The task is to pick from 15 crystals of space group C2 the one whose minimum direct gap comes within 0.2 eV of 3.7 eV. Calculations with PBEsol in GPAW 26.7.0 are run for one candidate at a time. We start from what earlier calculations have already established, namely the volume per atom of each candidate, given in the table that follows.

```
candidate   volume per atom (Å³)
ZnCd2S3                   22.659
Ti2GeO6                   16.686
Al2Ag2SeS3                21.508
Te8S                      30.485
Al2Cu2SeS3                18.935
K6HS2Cl                   37.185
TiSi2O6                   14.634
Cu6HS2Cl                  13.850
BaLaBiI8                  37.739
Ga2Cu2Se3S                20.879
Si5Ge6Pb                  22.739
AuAsP2O7                  12.881
ScInSi2O7                 11.822
LaScSi2O7                 12.744
CdHg2Se3                  25.163
```

Earlier results for crystals of space group C2 show that volume per atom and minimum direct gap mostly move in opposite directions, so that a larger volume per atom tends to go with a smaller value of minimum direct gap. We use this to guide the choice among the candidates.

We start with BaLaBiI8, for which the calculation gives 1.3 eV. We are below the target and therefore move to a smaller volume per atom. For CdHg2Se3, at 25.163 Å³, we find 0.7 eV. The result for CdHg2Se3 moved away from the target, against the rule of thumb, so the volume per atom is not all that counts. We continue the search. Since the result is too low, we choose ScInSi2O7, whose volume per atom of 11.822 Å³ is smaller. The calculation gives 3.6 eV. This crystal is therefore the one we were looking for.